Using r2SCAN in GPAW, candidates from 13 crystals that contain yttrium are calculated one after the other until one has an effective electron mass within 0.04 mₑ of 1.16 mₑ. Known band gaps of the candidates, taken from earlier calculations:

<table>
<tr><th>candidate</th><th>band gap (eV)</th></tr>
<tr><td>YSc2InO6 (R3)</td><td>4.3</td></tr>
<tr><td>Y2AlIn3N6 (Amm2)</td><td>0.9</td></tr>
<tr><td>YVSe4 (I4_1/amd)</td><td>0.5</td></tr>
<tr><td>LaYIn2O6 (P3m1)</td><td>2.0</td></tr>
<tr><td>YScIn2N4 (Pm)</td><td>1.6</td></tr>
<tr><td>Rb2YAgCl6 (Fm-3m)</td><td>4.3</td></tr>
<tr><td>YNbCd2O6 (Cc)</td><td>3.1</td></tr>
<tr><td>YAl3O6 (C2/m)</td><td>5.4</td></tr>
<tr><td>Y2TaNbO8 (P2)</td><td>4.0</td></tr>
<tr><td>Y2O3 (Pbcn)</td><td>4.9</td></tr>
<tr><td>LaLuYAlO6 (R3)</td><td>4.6</td></tr>
<tr><td>Y2Sc2InN5 (C2/m)</td><td>1.2</td></tr>
<tr><td>Y2ScInN4 (P4mm)</td><td>0.8</td></tr>
</table>

Previous data on crystals that contain yttrium link a larger band gap to a larger effective electron mass in most cases, and that steers which candidate comes next. Y2ScInN4 is calculated first and gives 0.29 mₑ. Below target, so the next pick is LaYIn2O6, whose band gap, 2.0 eV, is larger. Result: 0.35 mₑ. With the value too low, YNbCd2O6 comes next for its larger band gap of 3.1 eV, and it gives 0.66 mₑ. The linear estimate from the last two results is a band gap of about 4.9 eV. Of the crystals left, Y2O3, at 4.9 eV, is nearest, and it gives 1.16 mₑ. Found it. This crystal meets the tolerance after four runs.